At which pressure does the maximum zone-centre phonon frequency without LO shift of Cu2O (Pn-3m) come to 641 cm⁻¹, within 3 cm⁻¹? Calculations with PBE in GPAW are used to answer this. Only the following settings can be computed: 0, 2.5, 5 and 7.5 GPa.

The search begins at 0 GPa, which gives 618 cm⁻¹.

Starting from an extreme setting gave a value that is too low. That leaves settings on one side only, and the next run, with 2.5 GPa, gives 641 cm⁻¹. The value falls inside the tolerance, which ends the search.